The question considered here is at which biaxial strain in the (0001) plane the density of InAs (wurtzite) reaches 5.569 g/cm³, to within 0.020 g/cm³. It is answered by calculations with PBE in VASP 6.6.1. It should be understood that results can be obtained solely at -3, -1.5, 0, +1.5 and +3 %.

The first run, at 0 %, gives 5.313 g/cm³.

At this stage the result is too low. It is known that stretching a crystal usually lowers its density, and the search therefore moves to -1.5 %, where the value is 5.434 g/cm³.

On a linear estimate from the preceding two runs, the target should be met near -3.2 %. The next run is at -3 %, the nearest setting available, and gives 5.557 g/cm³.

This result agrees with the target of 5.569 g/cm³ within the tolerance, and the search ends after three runs.